Search among crystals of space group R3m for a specified volume per atom

Among 12 crystals of space group R3m, a crystal with a volume per atom of 20.4 Å³ (tolerance 0.7 Å³) is sought. Candidates are calculated one after the other with PET-MAD-S 1.6 using UPET. Known values of the mean atomic mass are given for all candidates in the following table.

| candidate | mean atomic mass (u) |
|---|---|
| PbSb2P2I2 | 109 |
| SnC | 65 |
| TiVC | 37 |
| Al6GaSb2As5 | 61 |
| GaInP2 | 62 |
| Al5SbAsP3 | 42 |
| Cd2PI | 96 |
| GaCuPCl | 50 |
| B5PN4 | 14 |
| MgScGaO4 | 29 |
| Ga3Pt2Sn | 120 |
| Al5As4P | 47 |

Earlier results for crystals of space group R3m show that a higher mean atomic mass mostly goes with a larger volume per atom. This is used to guide the choice of candidates.

The first candidate is B5PN4, and its volume per atom comes out as 6.8 Å³. Too low a value calls for a higher mean atomic mass, and GaInP2, with 62 u, is calculated next, yielding 23.0 Å³. A straight line through the last two results puts the target at a mean atomic mass of about 54 u. Of the candidates left, GaCuPCl comes nearest, at 50 u. It gives 20.2 Å³. The target, 20.4 Å³, is met by this crystal, which is therefore the one sought.